For HgTe (zinc blende), we seek the share of Hg replaced by Cd that yields a mean nearest-neighbour distance of 2.8385 Å to within 0.0005 Å, by means of revTPSS calculations in VASP. The search is restricted to the discrete settings 0, 25, 50, 75 and 100 %.

A first run is performed at 0 % and gives 2.8494 Å. The starting setting lay at the end of the available range and produced a value that was too high. Only settings on one side are thus admissible, and 50 %, tested next, gives 2.8414 Å.

A linear estimate from the two latest runs gives approximately 68 %. Running at the nearest available setting, 75 %, yields 2.8396 Å. A straight line through the last two runs reaches the target at approximately 90 %. The nearest available setting, 100 %, gives 2.8383 Å. Agreement with 2.8385 Å is thus achieved within the tolerance, concluding the search after four runs.